At which strain along [001] under uniaxial stress does the mean nearest-neighbour distance of Si (diamond) reach 2.367 Å, within 0.001 Å? Calculations with PBE in Quantum ESPRESSO answer this. Runs could be performed at -1.6, -0.8, 0, +0.8 and +1.6 % and at no other settings.

To begin with, a run at −0.8 % gives 2.365 Å. Here the value was too low, and stretching a crystal usually moves its atoms apart. The next setting chosen on that basis was 0 %, giving 2.368 Å. That result is within the tolerance, and no further runs were needed.